Matching a target minimum direct gap within a set of crystals of four elements

This search examines 9 crystals of four elements for a minimum direct gap of 1.03 eV, with a tolerance of 0.20 eV. Each candidate is calculated individually with HSEsol, using VASP. The crystal structures used in these calculations had previously been relaxed with r2SCAN. Known values of the mean atomic mass are listed for each candidate in the table below.

```
candidate	structure	mean atomic mass (u)
KSnI2Br	Amm2	98
ScAl2GaN4	Pm	28
Al4InSb4P	I-4	74
GeSnTeSe	R3m	99
NaCNO	R3m	16
CdCu2SiTe4	I-42m	97
ScAlBN3	P3m1	21
Sn4PbTe3S2	I4mm	113
KGe2BiO6	I-42m	49
```

Earlier results for crystals of four elements show that those with a higher mean atomic mass mostly have a smaller minimum direct gap. This guides the choice of candidates.

1. Starting with ScAlBN3, one obtains a minimum direct gap of 4.01 eV.
2. Since the result is too high, the search moves to a higher mean atomic mass. The candidate Al4InSb4P, whose mean atomic mass is 74 u, gives 1.95 eV.
3. A linear estimate from the two latest results gives a mean atomic mass of approximately 98 u. Of the candidates not yet calculated, KSnI2Br lies nearest at 98 u, and it yields 0.93 eV.

This crystal therefore meets the target of 1.03 eV, and the search concludes after three runs.